The aim is to find the pressure at which Nb2Se5 (I4/mmm) has a change in volume per atom of -6.679 % to within 0.600 %. Each run is an RPBE calculation in SIESTA. Only 1, 2, 3 and 4 GPa can be used as settings for the runs.

We start at 3 GPa and obtain -8.328 %. This is too low, and one run does not show which way to go. A second run at 4 GPa gives -11.225 %. A straight line through the last two results puts the target near 2.4 GPa. We run the nearest available setting, 2 GPa, and get -5.479 %. Between the neighbouring settings 2 GPa and 3 GPa, the result crosses -6.679 %, but neither setting lands within the tolerance. The nearest result is -5.479 %, at 2 GPa. Interpolating linearly between the two gives about 2.4 GPa for the target.